**The net spin moment per atom of crystals that contain iron and the choice of a candidate**

Among 12 crystals that contain iron, one with a net spin moment per atom of 0.37 μB to within 0.05 μB is sought. Each candidate in turn is calculated with RPBE in SIESTA 5.4.2. The geometries come from an earlier relaxation with PBE.

Previous calculations provide the density of states near the Fermi level for all candidates.

| candidate | DOS within 0.2 eV of the Fermi level (states/eV per atom) |
|---|---|
| FeNi (P4/mmm) | 1.15 |
| MnFeNi3Pt3 (P-4m2) | 0.61 |
| Sc2FeNiO6 (R3) | 0.41 |
| MnFeNi6 (P4/mmm) | 0.67 |
| FeNiGe2O6 (R-3) | 0.68 |
| FeNiSi2O6 (R-3) | 0.48 |
| LaYFe2O6 (P4/mmm) | 0.47 |
| MnFePt2 (I-4m2) | 0.63 |
| FeMo3N4 (P2/m) | 0.58 |
| Fe3CoB4 (Pm) | 0.68 |
| FeNi3CuPt3 (P-4m2) | 0.83 |
| FeCo2Ni2 (I4/mmm) | 1.09 |

For crystals that contain iron, previous results indicate that the net spin moment per atom is mostly larger where the density of states near the Fermi level is higher. The search uses this to select candidates.

The calculation for the first candidate, FeNi, yields 1.62 μB.

To bring the value down, a crystal with a lower density of states near the Fermi level is needed. FeMo3N4, with 0.58 states/eV per atom, gives 0.37 μB.

It is thus the crystal that was looked for.